## Search over share of Sn replaced by Pb for a target lattice parameter b in SiGeSn2 (Pmm2)

Which share of Sn replaced by Pb gives SiGeSn2 (Pmm2) a lattice parameter b of 4.242 Å, within 0.009 Å? Runs with LDA in CP2K 2026.2 are used to find it. Runs are available only at 0, 25, 50 and 100 %.

The search starts at 0 %. The result is 4.222 Å. The starting setting was the most extreme one available. Its value fell short of the target. Settings on the far side do not exist, so the search moved the other way. With 25 %, the value is 4.244 Å. No further runs are needed. The tolerance is met.